Our question concerns ScAlO3 (Cm): for which biaxial strain in the (100) plane is its mean nearest-neighbour distance equal to 1.8399 Å, within a tolerance of 0.0005 Å? We answer it by calculation, using LAMMPS 22 Jul 2025 with rigid-ion Morse. It should be kept in mind that runs are possible at -1.5, -0.75, 0, +0.75 and +1.5 % and at no other settings.

To begin with, we try 0 %, and the result is 1.8431 Å.

The current value is too high. From physics we expect the following: stretching a crystal usually moves its atoms apart. Following this, we continue with -0.75 % and obtain 1.8399 Å.

This is within the tolerance of the target, so the search ends here after two runs.